# Strain along [001] under uniaxial stress and the density of NbNO (P2_1/c)

The task for NbNO (P2_1/c) is to find the strain along [001] under uniaxial stress that brings its density to 6.378 g/cm³, within 0.010 g/cm³, using PET-MAD-S 1.6 calculations in UPET 0.3.1. Only -3, -1.5, 0, +1.5 and +3 % are available as settings for the runs.

At 0 %, the first calculation returns 6.322 g/cm³. Current result is too low, and stretching a crystal usually lowers its density. That points to -1.5 %, which comes out at 6.375 g/cm³. The result at -1.5 %, 6.375 g/cm³, lies within the tolerance, so the search stops here after two runs.